## Na2S (antifluorite): band gap controlled by biaxial strain in the (001) plane

For Na2S (antifluorite), the biaxial strain in the (001) plane is sought at which the band gap equals 4.09 eV within 0.01 eV. All runs use PBE0@PBE in GPAW. The geometries used here come from an earlier relaxation with PBE. Calculations are available only at the following settings: -0.5, 0, +0.5 and +1 %.

At +0.5 %, the starting point, the result is 4.05 eV. Since one run cannot show the direction, a second is made at −0.5 % after this low value. It returns 4.11 eV.

Drawing a straight line through the two latest results puts the target near −0.17 %. At 0 %, the nearest setting, the result is 4.09 eV. Here the result is close enough to 4.09 eV to fall within the tolerance, which ends the search.